At which share of Te replaced by Se does the density of CdTe (zinc blende) reach 6.018 g/cm³, within 0.010 g/cm³? Calculations with LDA in VASP answer this. Runs could be performed at 0, 25, 50, 75 and 100 % and at no other settings.

At 75 %, the first run yields 5.885 g/cm³. Since the value is too low and a single run gives no direction, a second one follows at 100 %, yielding 5.814 g/cm³.

By a linear estimate from the last two runs, the target lies at about 28 %. At 25 %, the nearest setting available, the value is 5.985 g/cm³. Drawing a straight line through the last two results puts the target near 11 %, so the next run is at 0 %, the closest setting available. It gives 6.018 g/cm³. That result is within the tolerance, and no further runs were needed.